# Strain along [110] under uniaxial stress and the volume per atom of Si5GeN8 (I-4)

The task is to find the strain along [110] under uniaxial stress that brings the volume per atom of Si5GeN8 (I-4) to 9.82 Å³. A deviation of up to 0.01 Å³ is accepted. We use PBEsol in Quantum ESPRESSO 7.5. We can compute results at -3, -2, -1 and 0 %, and at no other setting.

At -3 %, the first run yields 9.75 Å³.

The value so far is too low. It is known that stretching a crystal usually gives it more volume. The next run therefore used -1 % and gave 9.84 Å³.

The target lies between the results at -3 % and -1 %. The next run is at -2 %, between the two. It gives 9.79 Å³.

Two neighbouring settings, -2 % and -1 %, bracket the target of 9.82 Å³. Their results both fall outside the tolerance. No other settings lie between them. The best is -1 %, with 9.84 Å³. Interpolating in a straight line gives about -1.4 %.